This search varies the biaxial strain in the (001) plane for YScSi2O7 (C2) until its band gap comes within 0.01 eV of 4.67 eV. Each run uses PBEsol in ABINIT 10.8.3. Runs are possible only at 0, +1.2, +2.4 and +3.6 %.

The first try uses +3.6 % and yields 4.42 eV. The opening run takes an extreme setting. Its value comes out too low, so only the settings on one side stay in play. Next is +2.4 %, which gives 4.56 eV. The last two runs, joined by a straight line, point to about +1.5 %. The next run, at +1.2 %, the nearest available setting, gives 4.67 eV. With this result inside the tolerance, the search ends. It takes three runs in all.